To find out at which strain along [100] under uniaxial stress the transverse strain of MgZn5O6 (Cm) equals −0.4 % to within 0.1 %, a series of MACE-MPA-0+D3(BJ) calculations was run in MACE. Only the settings -2.4, -1.2, +1.2 and +2.4 % were available for the runs.

Starting at +2.4 %, the calculation returns −0.9 %. Physics gives a clear hint here: a crystal that is stretched in one direction usually shrinks across it. With the value too low, the next setting to try was −1.2 %, and it produced 0.4 %.

A linear estimate from the last two runs puts the target near +1.0 %, so I chose the nearest available setting, +1.2 %, where the result is −0.4 %. This value is sufficiently close to the target, and so no further runs were needed.